### Selecting among crystals of three elements by maximum zone-centre phonon frequency without LO shift

Which of 9 crystals of three elements has a maximum zone-centre phonon frequency without LO shift of 471.09 cm⁻¹, within 20.00 cm⁻¹? We answer this by calculating the maximum zone-centre phonon frequency without LO shift of one candidate after another with PBE+D4 in VASP 6.6.1.

The following table lists the mean nearest-neighbour distance of the candidates, taken from earlier calculations.

| candidate | structure | mean nearest-neighbour distance (Å) |
|---|---|---|
| InBP2 | P-4m2 | 2.1644 |
| Cd2TeS | P3m1 | 2.6128 |
| B2SbAs | P-4m2 | 2.1362 |
| GaInN2 | P-4m2 | 2.0201 |
| Al5AuS8 | F-43m | 2.3353 |
| Hg2TeSe | P-4m2 | 2.7313 |
| Zn2TeSe | P-4m2 | 2.5167 |
| Li2AgSb | Heusler | 2.8033 |
| AgHF2 | R-3m | 1.4805 |

Earlier results for crystals of three elements link a larger mean nearest-neighbour distance to a lower maximum zone-centre phonon frequency without LO shift in most cases, and the candidates are chosen accordingly. The first candidate is AgHF2, with a calculated maximum zone-centre phonon frequency without LO shift of 1462.11 cm⁻¹. Since the result exceeds the target, the next candidate has a larger mean nearest-neighbour distance. This is Zn2TeSe (2.5167 Å), which gives 195.97 cm⁻¹. A straight line through the two most recent results meets the target at a mean nearest-neighbour distance near 2.2915 Å. The nearest remaining candidate, Al5AuS8 with 2.3353 Å, gives 481.76 cm⁻¹. The search is thus complete after three runs, with this crystal as the result.